Searching over the strain along [010] under uniaxial stress for a wanted mean nearest-neighbour distance in TiGe2 (Fddd)

We look for the strain along [010] under uniaxial stress that brings the mean nearest-neighbour distance of TiGe2 (Fddd) to 2.5961 Å (tolerance 0.0004 Å), calculating with PET-MAD-S 1.6 in UPET. The available settings are -3, -1.5, 0, +1.5 and +3 %, and no others.

The search begins at 0 %, with a result of 2.6011 Å. The value is above the target. To see which way the setting acts, we try -1.5 % and get 2.6065 Å. Drawing a straight line through the last two results gives roughly +1.4 %. The nearest setting we can use is +1.5 %, and it gives 2.5974 Å. Closer, but not there yet. We continue to +3 % and get 2.5954 Å. No available setting hits 2.5961 Å. It lies between the results of the neighbouring settings +1.5 % and +3 %, and both miss the tolerance. Closest is +3 % at 2.5954 Å. By linear interpolation, the target would be reached at about +2.5 %.